The minimum optical phonon frequency of TiCoSb (half-Heusler) as a function of pressure

This section follows a search for the pressure at which the minimum optical phonon frequency of TiCoSb (half-Heusler) equals 242.0 cm⁻¹ within 0.7 cm⁻¹, using r2SCAN in VASP 6.6.1. The calculations can only be run at the following settings: 0, 2, 4 and 6 GPa.

Our first run is at 0 GPa. It gives 236.8 cm⁻¹.

Since the first run, made at the end of the range, gave a value that was too low, every setting that could raise it lies on the same side. We take 2 GPa next and find 241.9 cm⁻¹.

With this value inside the tolerance, the search is complete after two runs.